My question here is simple: what biaxial strain in the (0001) plane brings the bulk modulus of GaBAs2 (R3m) to 104 GPa, give or take 1 GPa? To find out, I ran PBEsol calculations in Quantum ESPRESSO. Only the following settings could be computed: -2.25, -1.5, -0.75 and 0 %.

My first run, at −0.75 %, gives 97 GPa. Too low, but a single run does not show which way the value moves. A second run at −1.5 % gives 101 GPa. The linear estimate from the last two runs is about −2.06 %. The nearest setting I can use is −2.25 %, which gives 105 GPa. That result lies within the tolerance, so three runs were all it took.

The table below lists every run I have just described, in the order in which I carried them out.

```
strain (%)  bulk modulus (GPa)
−0.75                       97
−1.5                       101
−2.25                      105
```